For Mg2CdHgTe4 (P3m1), the goal is an electron affinity of 3.20 eV within 0.03 eV, and r2SCAN calculations in the unnamed code are used to find the thickness of a film with (11-20) faces that achieves it. Only the settings 4.6, 6.9, 9.2 and 11.4 Å were available for the calculations, and any answer must be drawn from them.

We begin at 6.9 Å, which yields 3.51 eV.

Since the value is too high and one point gives no direction, we try 4.6 Å next, which yields 3.19 eV. The result falls within the tolerance, which ends the search after two runs.